The task: find the biaxial strain in the (010) plane at which YScAlN3 (Imm2) has a density of 5.030 g/cm³, give or take 0.010 g/cm³. Each trial is a PBEsol calculation run in VASP. For this exercise, a calculation can be done at -3, -2, -1 and 0 %, but not in between or beyond these values.

The first run, at 0 %, gives 4.906 g/cm³.

The value so far is too low. Since stretching a crystal usually lowers its density, the next setting should be −1 %. It gives 4.970 g/cm³.

Using a linear estimate through the last two points gives about −1.9 %. The nearest setting is −2 %, and there the value is 5.034 g/cm³.

This is within the tolerance, so the search ends here.